For ZrNCl (R-3m), the biaxial strain in the (0001) plane is sought that gives a minimum direct gap of 2.41 eV to within 0.02 eV. Each setting is evaluated with rev-vdW-DF2 in Quantum ESPRESSO 7.5. Because the runs were restricted to -4.5, -3, -1.5 and 0 %, intermediate settings are not considered here.

A first calculation is made at 0 % and gives 2.11 eV. Because the opening run at the extreme end of the range already produced a value below the target, the search could move in one direction only. At −1.5 % the result was 2.24 eV.

From a straight line through the latest two points, the target is expected at about −3.5 %. The next run therefore uses −3 %, the closest available setting, and yields 2.40 eV. Since the target of 2.41 eV is met within the tolerance, the search stops here.